**Ge2Sb2Te5 (P-3m1): setting the volume per atom by biaxial strain in the (0001) plane**

The question is which biaxial strain in the (0001) plane brings the volume per atom of Ge2Sb2Te5 (P-3m1) to 29.69 Å³, within 0.03 Å³. Calculations with rev-vdW-DF2 in VASP answer it. The set of possible settings is limited to -2.25, -1.5, -0.75 and 0 %.

The search starts at -2.25 %. The result is 29.47 Å³.
The value so far is too low. It is known that stretching a crystal usually gives it more volume. This points to -0.75 %. The run there gave 29.93 Å³.
A straight line through the last two results points to roughly -1.53 %. The next run uses -1.5 %, the nearest setting. It yields 29.70 Å³.
This matches the target within the tolerance. The search ends here.